The aim here is to find the biaxial strain in the (001) plane at which ZrSO (P4/nmm) has a band gap of 0.700 eV, to within 0.010 eV, using LDA in CP2K. We can run calculations at -1, 0, +1 and +2 %, and at no other settings.

We start at 0 %, which gives 0.605 eV. That falls short of the target, but with one point we cannot say which way to move. A run at +2 % gives 0.794 eV. A linear estimate from the last two results puts the target near +1.0 %. We therefore run at +1 %, the closest available setting, and obtain 0.701 eV. This is close enough to the target of 0.700 eV, within the tolerance, and the search ends after three runs.